The task is to find the pressure that brings the minimum direct gap of AlGaIn2O6 (R3) to 2.167 eV. A deviation of up to 0.020 eV is accepted. We use PBE in CP2K. We can compute results at 0, 2.5, 5, 7.5 and 10 GPa, and at no other setting.

We start at 2.5 GPa. The result is 2.046 eV.

This value is too low. With only one run, the direction is open. A second run at 5 GPa gives 2.131 eV.

The last step went the right way but not far enough. So the next run is at 7.5 GPa, further on. It gives 2.209 eV.

Two neighbouring settings, 5 GPa and 7.5 GPa, bracket the target of 2.167 eV. Their results both fall outside the tolerance. No other settings lie between them. The best is 5 GPa, with 2.131 eV. Interpolating in a straight line gives about 6.2 GPa.

The following table gives every run, in the order of calculation.

```
pressure (GPa)  minimum direct gap (eV)
2.5                               2.046
5                                 2.131
7.5                               2.209
```